# A chosen effective electron mass sought among crystals that contain gallium

A crystal with an effective electron mass of 0.331 mₑ, within 0.020 mₑ, was sought among 11 crystals that contain gallium. The effective electron mass was calculated for one candidate after another with PBEsol in VASP.

The band gap of each candidate is known from earlier calculations and is listed below.

| candidate | structure | band gap (eV) |
|---|---|---|
| AlGaIn4P6 | P3m1 | 0.645 |
| Ga2B2PN3 | Amm2 | 0.500 |
| Al3Ga3InSb7 | Cm | 0.456 |
| Sc4AlGa2InN8 | P2/m | 0.757 |
| YScAlGaN4 | Pm | 1.785 |
| YGa2InN4 | R3m | 0.925 |
| MgGa2SnN4 | Pm | 0.883 |
| AlGa2Sb3 | Imm2 | 0.446 |
| Al2GaF9 | P-3m1 | 6.165 |
| AlGaCu2O4 | C2/m | 1.419 |
| Sc4AlGaAs6 | P3m1 | 0.833 |

The candidates were chosen with the help of earlier results for crystals that contain gallium, in which a larger band gap mostly goes together with a larger effective electron mass.

The first calculation was done for Ga2B2PN3 and gave an effective electron mass of 0.251 mₑ. Too low a result was obtained, and the next candidate, YGa2InN4, was picked for its larger band gap of 0.925 eV. Its result is 0.259 mₑ. To bring the result up, AlGaCu2O4 was taken next, as its band gap of 1.419 eV is larger. It gave 0.531 mₑ. No crystal meeting the criteria was identified in three runs. A band gap in the range 0.925 eV to 1.419 eV is indicated by the results and by the rule used for the search, but no candidate that has not yet been tried lies in that range. The best result, 0.259 mₑ, was obtained for YGa2InN4.